Using VASP 6.6.1 with optB88-vdW, the minimum direct gap is calculated for one candidate at a time, to find which of 13 crystals of space group Cm has a value of 2.91 eV, within 0.10 eV. The crystal structures used here had been relaxed beforehand with a different method, r2SCAN.

Each candidate's mean atomic mass is known in advance and appears in the table below.

\begin{tabular}{lr}
\hline
candidate & mean atomic mass (u) \\
\hline
ScGaO3 & 32.54 \\
Si13Ge & 31.27 \\
Al3B5N8 & 15.44 \\
ScAlO3 & 23.99 \\
ScInO3 & 41.55 \\
YScO3 & 36.37 \\
MgZnCd2Te4 & 103.11 \\
Y2HfTiO7 & 46.92 \\
Zn2CdTe2Se & 96.22 \\
Al2GaIn2Sb5 & 96.21 \\
La2SiGeO7 & 44.59 \\
MgZnCd2S4 & 55.34 \\
In2SiGeO7 & 40.21 \\
\hline
\end{tabular}

Among crystals of space group Cm, the minimum direct gap has mostly been found to decrease as the mean atomic mass becomes higher in earlier results, so this helped decide which candidate to try next.

Starting with Y2HfTiO7, the minimum direct gap comes out as 2.77 eV. The result lies below the target, so ScInO3 is tried next, as its mean atomic mass is lower (41.55 u). It gives 2.58 eV. The result for ScInO3 moved away from the target, against the rule of thumb, so the mean atomic mass is not all that counts. The search goes on from here. Since the result is below the target, a crystal with a lower mean atomic mass is chosen next. This is ScGaO3, whose mean atomic mass is 32.54 u, and it gives 2.95 eV. The result is within the tolerance, which means this crystal is the answer, found after three runs.